One candidate at a time, PBEsol+U calculations in Quantum ESPRESSO give the minimum direct gap of 14 crystals of three elements, with the aim of reaching 1.930 eV within 0.100 eV. Earlier calculations provide the mean nearest-neighbour distance for every candidate, as listed in the table.

```
candidate         structure  mean nearest-neighbour distance (Å)
TiZnF6                  R-3                               1.8939
ScCuSe2               I-42d                               2.4652
MgZnO2                 Pmm2                               1.9744
MgZnO2                 P3m1                               1.9753
Zn3CdSe4              P-4m2                               2.4707
TiSiO4                I-4m2                               1.8006
CrFeO3                  R3c                               1.9627
Mg4ZnSe5               I4/m                               2.6776
InCuO2             P6_3/mmc                               1.9270
PbTiO3                 Amm2                               2.0076
InCuSe2            P6_3/mmc                               2.3741
PbTiO3     cubic perovskite                               2.1271
PbTiO3                 P4mm                               2.0244
LiScO2                 R-3m                               1.8515
```

Since earlier results for crystals of three elements show that those with a larger mean nearest-neighbour distance mostly have a smaller minimum direct gap, the mean nearest-neighbour distance of each candidate offered a guide to where its minimum direct gap would lie.

The search starts with LiScO2, which gives a minimum direct gap of 3.855 eV. With the value too high, a candidate with a larger mean nearest-neighbour distance follows. InCuSe2, whose mean nearest-neighbour distance is 2.3741 Å, gives 0.458 eV. According to a straight line through the last two results, a mean nearest-neighbour distance of about 2.1476 Å should meet the target. The closest of the remaining crystals is PbTiO3 (cubic perovskite), with 2.1271 Å, which gives 1.994 eV. This crystal is the one that was looked for, and the search ends after three runs.